This search looks for the share of In replaced by Sc that gives In2O3 (C2/m) a formation energy of -1.8824 eV/atom, within 0.1000 eV/atom. All runs use PBEsol in the unnamed plane-wave code. The choice is limited to 0, 33.3, 66.7, 83.3 and 100 %. Runs at other settings are not possible.

The first run is at 66.7 %. It gives -2.8835 eV/atom. The value lies below the target. A second run at 83.3 % should show the direction. It gives -3.2302 eV/atom. The last two points on a straight line give about 19 % for the target. The run goes to 33.3 %, the nearest option, and gives -2.2160 eV/atom. The value moved toward the target but did not reach it. 0 %, further on, gives -1.5561 eV/atom. Result: no available setting fits. The target of -1.8824 eV/atom falls between 0 % and 33.3 %. Neither result is within the tolerance. Best result: 0 %, with -1.5561 eV/atom. A straight line between the two would hit the target near 16 %.